The aim here is to find at which biaxial strain in the (10-10) plane the volume per atom of Nb5N6 (P6_3/mcm) comes to 10.957 Å³, within 0.010 Å³. I answer this with PBE calculations in VASP. Calculations can be carried out only at the following settings: -1.5, -1, -0.5 and 0 %.

The initial calculation at 0 % resulted in 11.179 Å³.

The value obtained so far was too high. Since stretching a crystal usually gives it more volume, I chose -1 % as the next setting, which gave 11.033 Å³.

A straight line through the last two runs reaches the target at about -1.52 %. The nearest available setting is -1.5 %, which gave 10.962 Å³.

With 10.962 Å³ at -1.5 %, the target of 10.957 Å³ is met after three runs in total.